To find the strain along [010] under uniaxial stress that brings the mean nearest-neighbour distance of TaGa (Cmmm) to 2.7107 Å within 0.0020 Å, runs with LDA in GPAW are made at several settings. Runs could be performed at -3, -1.5, 0, +1.5 and +3 % and at no other settings.

At 0 %, the first run yields 2.7205 Å. The value exceeds the target, and with only one run the direction is unknown. A second run at -3 % gives 2.7438 Å. On a straight line through the two latest results, the target falls at about +1.3 %, and the run at +1.5 %, the nearest available setting, gives 2.7112 Å. Since this is within the tolerance of the target value, the search was complete after three runs.